Screening crystals of three elements for a chosen band gap

Target: a band gap of 1.364 eV, with a tolerance of 0.200 eV, from a pool of 13 crystals of three elements. We calculate candidates one by one with HSE03 in the unnamed plane-wave code. Before these calculations, the structures had been relaxed with PBE. Listed below is the known mean atomic mass for each of the candidates.

\begin{tabular}{lrr}
\hline
candidate & structure & mean atomic mass (u) \\
\hline
HfWO5 & I4mm & 63.19 \\
Zr2Ta3N5 & R-3m & 79.53 \\
Ga2SbAs & R3m & 84.03 \\
W2MoO9 & Cmmm & 50.64 \\
Cd3TeS2 & P-3m1 & 88.16 \\
BaTiO3 & Amm2 & 46.64 \\
In2SbP & R3m & 95.59 \\
AlAsO4 & I-4 & 27.65 \\
ZrCoAs & half-Heusler & 75.03 \\
GeSn3O8 & C2/m & 46.40 \\
KGaF4 & I-4m2 & 30.80 \\
PbC3O8 & Cmmm & 30.94 \\
SiGeO4 & Cmmm & 27.45 \\
\hline
\end{tabular}

In earlier results for crystals of three elements, the band gap was mostly smaller where the mean atomic mass was higher. This tells us which candidate to try next.

Starting with SiGeO4, we get 4.406 eV. That is too high, so the next pick has a higher mean atomic mass: HfWO5, at 63.19 u. It gives 2.677 eV. Drawing a line through the last two points, the target sits near a mean atomic mass of 90.33 u. Cd3TeS2 comes closest with 88.16 u and gives 0.000 eV. Fit a straight line to the last two results and the target falls at a mean atomic mass of roughly 75.44 u. We take ZrCoAs, with 75.03 u, and get 1.652 eV. The linear estimate from the last two results is a mean atomic mass of about 77.32 u. Of those left, Zr2Ta3N5 is nearest at 79.53 u: 0.000 eV. After five runs, the picture is this: the rule points to a mean atomic mass somewhere from 75.03 u to 79.53 u, and we have no untried candidate inside that range. The nearest result came from ZrCoAs, with 1.652 eV.